**Matching a set net spin moment per atom among crystals of space group P3m1**

Using PBE in SIESTA, candidates from 12 crystals of space group P3m1 are calculated in turn to find a net spin moment per atom of 0.8 μB, within 0.1 μB. Relaxation was done separately, with PBEsol, ahead of these calculations.

Density of states near the Fermi level of each candidate, from earlier calculations:

\begin{tabular}{lr}
\hline
candidate & DOS within 0.2 eV of the Fermi level (states/eV per atom) \\
\hline
TiVCN & 0.761 \\
FeCoNi & 1.160 \\
Fe3CoPd2 & 1.031 \\
FeNiSbBr & 1.271 \\
Co5Ni4Pt & 1.014 \\
CoNi2Pd & 1.371 \\
FeNiSbCl & 0.711 \\
Co3NiSiPb & 1.136 \\
Ti2Si3Sn2C3 & 0.552 \\
VWN2 & 0.626 \\
FeNiSbI & 1.051 \\
Ti2Ta3Sn2C3 & 0.758 \\
\hline
\end{tabular}

Guide for the choice: in earlier results for crystals of space group P3m1, density of states near the Fermi level and net spin moment per atom mostly rise together, a higher density of states near the Fermi level with a larger net spin moment per atom. The first candidate is FeNiSbCl. Its net spin moment per atom comes out as 0.6 μB. That is below the target, so the next candidate should have a higher density of states near the Fermi level: Ti2Ta3Sn2C3, whose density of states near the Fermi level is 0.758 states/eV per atom. It gives 0.1 μB. Contrary to the rule of thumb, Ti2Ta3Sn2C3 moved away from the target, so the density of states near the Fermi level is not all that matters. The search continues. To raise the result, the next crystal has a higher density of states near the Fermi level: FeNiSbI, at 1.051 states/eV per atom. Its calculation gives 0.4 μB. Since the value is too low, FeNiSbBr is tried next for its higher density of states near the Fermi level of 1.271 states/eV per atom. It gives 0.5 μB. To raise the result, the next crystal has a higher density of states near the Fermi level: CoNi2Pd, at 1.371 states/eV per atom. Its calculation gives 0.9 μB. Close enough to 0.8 μB, so this crystal is the one looked for.